To find which of 13 crystals of space group Cm reached a mean nearest-neighbour distance of 2.629 Å, within 0.010 Å, candidates were calculated singly with Stillinger-Weber in LAMMPS.

The table gives the mean atomic mass of each candidate, known in advance.

```json
[
  {"candidate": "Zn2Cd4Te3Se3", "mean atomic mass (u)": 100.01},
  {"candidate": "Zn3HgS4", "mean atomic mass (u)": 65.62},
  {"candidate": "Zn6Cd2SeS7", "mean atomic mass (u)": 57.53},
  {"candidate": "Cd6Te2Se3S", "mean atomic mass (u)": 99.89},
  {"candidate": "Zn3Cd3Te5Se", "mean atomic mass (u)": 104.20},
  {"candidate": "Cd3HgTe4", "mean atomic mass (u)": 131.03},
  {"candidate": "Zn3Cd3SeS5", "mean atomic mass (u)": 64.39},
  {"candidate": "Zn3SeS2", "mean atomic mass (u)": 56.54},
  {"candidate": "Cd6TeS5", "mean atomic mass (u)": 80.20},
  {"candidate": "Zn3CdS4", "mean atomic mass (u)": 54.60},
  {"candidate": "Hg4TeS3", "mean atomic mass (u)": 128.27},
  {"candidate": "Hg6TeSe2S3", "mean atomic mass (u)": 132.11},
  {"candidate": "Zn2Cd3HgTe6", "mean atomic mass (u)": 119.51}
]
```

This rule held for crystals of space group Cm in earlier results: those with a higher mean atomic mass mostly had a larger mean nearest-neighbour distance. It shaped the order of the search.

First came Zn3SeS2, and its mean nearest-neighbour distance turned out to be 2.372 Å. That was too low, so the next candidate had a higher mean atomic mass: Zn3Cd3Te5Se, with 104.20 u. It gave 2.635 Å. This crystal met the target, and the search ended there.